Here the biaxial strain in the (100) plane is varied until the volume per atom of B4AsN3 (Pmm2) lies within 0.008 Å³ of 7.493 Å³. Every run uses PBEsol and the program VASP. We are restricted to the settings -0.5, 0, +0.5 and +1 %, since runs are possible at these and at no others.

We begin at +0.5 % and obtain 7.600 Å³. It is known that stretching a crystal usually gives it more volume. With the present result too high, that points us towards 0 %, and the calculation there gives 7.545 Å³. The straight line through the last pair of points crosses the target at about -0.47 %, so the next run is at -0.5 %, the nearest setting. It yields 7.488 Å³. That result is close enough to the target of 7.493 Å³, and the search ends after three runs.